A target electron affinity and where to find it among films that contain cadmium

The goal is an electron affinity of 4.5 eV, within 0.1 eV, found among 14 films that contain cadmium. The electron affinity of each candidate is calculated in turn with r2SCAN in VASP.

For reference, the table below gives the mean nearest-neighbour distance of the candidates, taken from earlier calculations.

| candidate | crystal structure | film | mean nearest-neighbour distance (Å) |
|---|---|---|---|
| CdTiO3(10-11) | R-3 | 4.3 Å | 1.8853 |
| Cd4TeSeS2(010) | Cm | 8.6 Å | 2.5535 |
| Na4ZnCdS4(001) | I222 | 10.9 Å | 2.5558 |
| CdGeO3(11-20) | R-3c | 7.9 Å | 1.9284 |
| MgCd2Te2Se(11-20) | P3m1 | 4.5 Å | 2.6448 |
| CdSnAs2(110) | I-42d | 6.5 Å | 2.5985 |
| CdCl2(001) | Pnnm | 5.8 Å | 2.4568 |
| BaCd2P2(11-20) | P-3m1 | 4.5 Å | 2.6802 |
| Cd5SeS4(100) | Imm2 | 6.2 Å | 2.5035 |
| BaCdAsF(100) | P4/nmm | 4.4 Å | 2.5869 |
| Cd3Se2S(100) | Imm2 | 8.6 Å | 2.5392 |
| CsCdBr3(10-10) | P6_3/mmc | 6.6 Å | 2.9576 |
| CdO(001) | rock salt | 14.1 Å | 2.3582 |
| KCdSb(100) | P4/nmm | 4.8 Å | 3.0530 |

In earlier results for films that contain cadmium, the electron affinity was mostly smaller where the mean nearest-neighbour distance was larger. This helps decide which candidate to try.

First up is BaCdAsF(100), with an electron affinity of 2.6 eV. That is below the target. A crystal with a smaller mean nearest-neighbour distance should help, so CdGeO3(11-20) (1.9284 Å) is next, giving 5.3 eV. The result is too high. We move to CdO(001), whose mean nearest-neighbour distance is larger at 2.3582 Å, and get 4.8 eV. The last result sits above the target. Next comes CdCl2(001), with its larger mean nearest-neighbour distance of 2.4568 Å, and it gives 4.5 eV. With 4.5 eV, CdCl2(001) is close enough to 4.5 eV. The search took four runs.